15 point defects in crystals that contain zirconium. Looking for a maximum gap near the Fermi level of 2.11 eV (within 0.10 eV). One calculation per candidate, PBEsol in VASP.

Each candidate already has a calculated distance to the site's neighbours. The values are below.

| candidate | crystal structure | defect | mean distance to neighbours (Å) |
|---|---|---|---|
| ZrO2 | P4_2/nmc | H-doped, cell of 24 atoms | 2.027 |
| Sr2ZrSnO6 | I4/m | 8.33% N | 2.099 |
| Ba2ZrPbO6 | Fm-3m | Rb-doped, cell of 40 atoms | 3.074 |
| ZrHfGe2O8 | I-4 | Ga-doped, cell of 24 atoms | 1.859 |
| MgZrTiO5 | Amm2 | 5% N | 2.107 |
| ZrTiPb2O6 | Amm2 | 16.7% N | 2.133 |
| Ba2ZrSnO6 | P4/mmm | Sc-doped, cell of 30 atoms | 2.792 |
| ZrTiO4 | C2/m | N-doped, cell of 36 atoms | 2.032 |
| ZrSiC2 | R3m | As-doped, cell of 28 atoms | 2.461 |
| Sr2ZrTiO6 | I4/m | Nb-doped, cell of 40 atoms | 1.999 |
| ZrTi2Pb3O9 | Pmm2 | Sb-doped, cell of 30 atoms | 2.546 |
| ZrHf2S6 | – | Sb-doped, sheet, cell of 27 atoms | 2.950 |
| Zr3Si3N8 | R3 | S-doped, cell of 28 atoms | 2.273 |
| Zr2HfTiO8 | P2 | 12.5% As | 2.566 |
| Mg2ZrO4 | Imma | Ti-doped, cell of 28 atoms | 1.985 |

Among point defects in crystals that contain zirconium, earlier results link a larger distance to the site's neighbours to a smaller maximum gap near the Fermi level in most cases. The choice follows this.

1. Started with H-doped ZrO2. Got 3.69 eV.
2. Too high. Next comes Zr2HfTiO8 with 12.5% As, whose distance to the site's neighbours is larger at 2.566 Å. Its result is 1.03 eV.
3. Linear estimate: distance to the site's neighbours near 2.347 Å. Nearest remaining candidate is S-doped Zr3Si3N8, at 2.273 Å. Got 2.06 eV.

That matches the target of 2.11 eV. This is the crystal we looked for.